At which biaxial strain in the (0001) plane does the minimum direct gap of Ti2Si3C5 (R3m) come to 1.360 eV, within 0.010 eV? This is answered with calculations using rSCAN in VASP. All structures used here had first been relaxed with r2SCAN. The choice is limited to -2.4, -1.2, 0, +1.2 and +2.4 %, because runs were possible only at these settings.

The search begins at -1.2 %, and the result there is 1.232 eV.

The value is too low. Since a single run does not show the direction, a second run follows at -2.4 %, giving 1.185 eV.

A straight line through the last two runs reaches the target at about +2.1 %. The nearest available setting is +2.4 %, which gives 1.428 eV.

A linear estimate from the last two runs puts the target at about +1.1 %, so the next run is at +1.2 %, the nearest setting available. It gives 1.356 eV.

The result lies close enough to 1.360 eV to count as a match, and the search stopped here.

The following table gives every run from this section in the order of calculation.

| strain (%) | minimum direct gap (eV) |
|---|---|
| -1.2 | 1.232 |
| -2.4 | 1.185 |
| 2.4 | 1.428 |
| 1.2 | 1.356 |